### Matching a desired band gap across crystals of space group C2

Among 15 crystals of space group C2, we searched for one with a band gap of 1.04 eV, within 0.20 eV, calculating one candidate at a time with GPAW at the PBE level. Each candidate's mean atomic mass, known in advance, is listed below.

```
candidate,mean atomic mass (u)
Si2SeS3,39
GeTe4C,99
Ag3AuAs4O12,51
ScInSi2O7,30
Al3InB2As4P2,48
LaYNb2O8,45
Ti3Se2O4,41
CdSnTeSe,109
Zr2GeO6,39
Ta3NbP4,95
B3BiO6,34
RbTlBi2O4,96
GeO2,35
HfSiO4,45
TaVSi2Ge2,72
```

For crystals of space group C2, earlier results indicate that the band gap is mostly smaller where the mean atomic mass is higher. We use this to guide the choice.

1. A first calculation for B3BiO6 gives 3.96 eV.
2. Being too high, this led us to a candidate with a higher mean atomic mass, namely TaVSi2Ge2 (72 u), for which the calculation gives 0.00 eV.
3. Since the result falls short of the target, we moved to a lower mean atomic mass and calculated Ag3AuAs4O12 (51 u), obtaining 1.12 eV.

As this value agrees with 1.04 eV within the tolerance, this is the crystal sought, and the search ends here.